Search for the share of Ti replaced by Hf that sets the lattice parameter b of TiGe2 (Fddd)

At what share of Ti replaced by Hf does the lattice parameter b of TiGe2 (Fddd) reach 8.6733 Å, within 0.0070 Å? Calculations with r2SCAN in VASP are used to answer this. Calculations are available only at 0, 8.33, 12.5 and 25 %.

We start at 0 %, which gives 8.6226 Å.

The value from the first run, at the end of the range, is too low. The search therefore continues on the one remaining side with 8.33 %, which yields 8.6402 Å.

A straight line through the two latest runs meets the target at roughly 24.0 %. The next run is therefore at 25 %, the nearest available setting, giving 8.6919 Å.

The runs at 8.33 % and 25 % lie on either side of the target. At 12.5 %, between them, the value is 8.6574 Å.

The results for 12.5 % and 25 %, two neighbouring settings, lie on either side of 8.6733 Å and both miss the tolerance. The best available setting is 12.5 %, giving 8.6574 Å. By linear interpolation, the target corresponds to approximately 18.3 %.